Sought: a crystal among 8 crystals of space group P-3m1 with a refractive index of 2.64, to within 0.04. Calculations use PBEsol in VASP, one candidate after another.

Earlier calculations give the minimum direct gap of each candidate, as listed below.

```
candidate  minimum direct gap (eV)
Cs3As2Cl9                      2.4
ScGa2InO6                      2.3
SrCa2P2                        1.8
Hf2GeO6                        2.3
SrCa2Sb2                       1.7
KAlMo2O8                       3.9
SrCa2As2                       1.7
Mg2SnS3                        1.4
```

The choice rests on earlier results for crystals of space group P-3m1, in which a larger minimum direct gap mostly comes with a lower refractive index.

1. SrCa2As2 comes first. Its refractive index is 2.74.
2. That lies above the target. Choosing a larger minimum direct gap leads to SrCa2P2, at 1.8 eV, which gives 2.64.

This crystal is the one that was looked for, so the search ends here.